# Setting the band gap of ZnCdSeS (Pm) with the strain along [010] under uniaxial stress: a worked example

Which strain along [010] under uniaxial stress gives ZnCdSeS (Pm) a band gap of 0.748 eV? We accept any result within 0.006 eV. To find out, we run PBE calculations in VASP. Only the following settings can be chosen for a run: -2, -1, 0, +1 and +2 %.

First we try 0 %. We obtain 0.829 eV. This value is too high. One run does not tell us which way to go. So we make a second run at +1 %, which gives 0.860 eV.

Draw a straight line through the last two runs. It reaches the target at about -2.6 %. The nearest available setting is -2 %, which gives 0.751 eV. This value lies within the tolerance. The search ends after three runs.